Exercise: which of 15 films with (110) faces has a surface energy of 2.8 J/m², within 0.1 J/m²? The surface energy is calculated one candidate at a time with LDA in VASP 6.6.1.

Earlier calculations give the following values of mean nearest-neighbour distance for the candidates.

| candidate | crystal structure | film | mean nearest-neighbour distance (Å) |
|---|---|---|---|
| AlNi(110) | CsCl type | 8.0 Å | 2.406 |
| Fe2CoNi(110) | Pmmm | 3.9 Å | 2.318 |
| TaC(110) | zinc blende | 5.0 Å | 2.020 |
| WSi2(110) | I4/mmm | 6.8 Å | 2.520 |
| Al2CuAg(110) | P4mm | 6.0 Å | 2.596 |
| HgPd(110) | P4/mmm | 8.5 Å | 2.767 |
| CoCuAg(110) | I4mm | 9.2 Å | 2.436 |
| ZrN(110) | rock salt | 6.4 Å | 2.154 |
| InCdAg(110) | Fmmm | 9.3 Å | 2.789 |
| MnRh(110) | CsCl type | 12.5 Å | 2.516 |
| VN(110) | zinc blende | 4.6 Å | 1.832 |
| Na3Pb2(110) | C2/m | 15.2 Å | 3.197 |
| CsCl(110) | CsCl type | 8.4 Å | 3.413 |
| RhSb3(110) | Im-3 | 16.3 Å | 2.563 |
| Cd2SeS(110) | P4/mmm | 8.2 Å | 2.675 |

In earlier results for films with (110) faces, crystals with a larger mean nearest-neighbour distance mostly have a lower surface energy. This rule, which applies to films with (110) faces, directs the search.

We begin with MnRh(110) and obtain 2.4 J/m². The result is below target, so a smaller mean nearest-neighbour distance is called for. Fe2CoNi(110) has 2.318 Å and comes out at 2.8 J/m². Since this agrees with the target 2.8 J/m², the crystal sought has been found.